The strain normal to the plane of WMo3Se4S4 (Pm) depends on the biaxial strain in the (001) plane, and rev-vdW-DF2 runs in VASP 6.6.1 are used to find where it reaches 0.5 %, within 0.1 %. Calculations can be performed at -2, -1, +1 and +2 % only.

The initial run is made at +2 % and gives -0.9 %. The result is too low, and because a crystal that is stretched in a plane usually gets thinner across it, the search moves to -1 %. This run gives 0.5 %. The target is met at -1 %, with 0.5 %. This took two runs.